Finding the pressure that gives ScGaCu2O4 (P-3m1) a chosen lattice parameter a

The goal is to find the pressure that gives ScGaCu2O4 (P-3m1) a lattice parameter a of 2.9974 Å, within 0.0050 Å. Calculations with r2SCAN in the unnamed code are used for this. The set of possible settings is 0, 3, 6 and 12 GPa, and no others can be run.

At 0 GPa, the first run gives 3.0916 Å. So far the result is too high. Since pressure usually shortens the lattice parameters, the next setting should be 6 GPa. The run with 6 GPa gives 3.0415 Å. The last two runs define a straight line. This line reaches the target at roughly 11.3 GPa. The run at the nearest setting, 12 GPa, gives 2.9979 Å. This meets the target of 2.9974 Å. The answer is 12 GPa, with 2.9979 Å. It took three runs in total.